# Finding the right biaxial strain in the (001) plane for a chosen minimum optical phonon frequency in InP (zinc blende)

The aim is to find the biaxial strain in the (001) plane that gives InP (zinc blende) a minimum optical phonon frequency of 299 cm⁻¹, within 1 cm⁻¹. This is worked out with a series of calculations using PBEsol in VASP. Runs are possible at -3, -1.5, +1.5 and +3 %, and at no other settings.

We start at −3 % and get 302 cm⁻¹. The opening run sat at one end of the range of settings, and its value was too high. With only one direction left to explore, we move to −1.5 %, which produces 299 cm⁻¹. That is within the tolerance, so the search ends here after two runs.